**Which share of Se replaced by Te gives HgPbSe2 (P-4m2) the lattice parameter c we want**

The question is at which share of Se replaced by Te the lattice parameter c of HgPbSe2 (P-4m2) reaches 6.7717 Å, within 0.0100 Å. I answer it with r2SCAN calculations in GPAW 26.7.0. I can run the calculations at 0, 25, 50, 75 and 100 % and at no other settings.

The first result, at 50 %, is 6.8023 Å. The value lies above the target. To find the direction, I add a run at 75 %, which gives 7.0332 Å.

That moves away from the target, so I turn around and run 25 %. It gives 6.7652 Å. This lies within the tolerance, so I stop the search. Interpolating between the results, I estimate exactly 6.7717 Å at about 29.4 %.